Our target is a density of 4.30 g/cm³, within 0.30 g/cm³, among 15 crystals that contain hafnium. The density is calculated one crystal at a time with r2SCAN in the unnamed plane-wave code.

Each candidate's mean atomic mass is known in advance, and the table lists it.

\begin{tabular}{lrr}
\hline
candidate & structure & mean atomic mass (u) \\
\hline
ZrHf2C3 & Immm & 80.71 \\
ZrHfN2 & P4/mmm & 74.43 \\
Zr2HfCN2 & P-3m1 & 66.83 \\
Hf3GeO8 & P-43m & 61.34 \\
HfGeO4 & I4\_1md & 52.52 \\
BaHf2PbO6 & Imm2 & 79.75 \\
Hf2CO & R3m & 96.25 \\
HfTa2Nb2N5 & I4/mmm & 79.62 \\
HfTiSi2 & P4/mmm & 70.63 \\
Zr2HfTiS8 & I-42m & 55.44 \\
HfSi3O8 & C2/m & 32.56 \\
Zr2HfNbN4 & P-6m2 & 63.73 \\
HfTiCO & P4/mmm & 63.59 \\
HfWO5 & I4mm & 63.19 \\
HfWC & P3m1 & 124.78 \\
\hline
\end{tabular}

Earlier results give a guide for crystals that contain hafnium: when the mean atomic mass is higher, the density is mostly higher as well.

We begin with HfWO5, which gives 5.47 g/cm³. Since the result is above the target, we pick Zr2HfTiS8, with a lower mean atomic mass of 55.44 u. Result: 4.50 g/cm³. Close enough to 4.30 g/cm³. This crystal is the one we were after.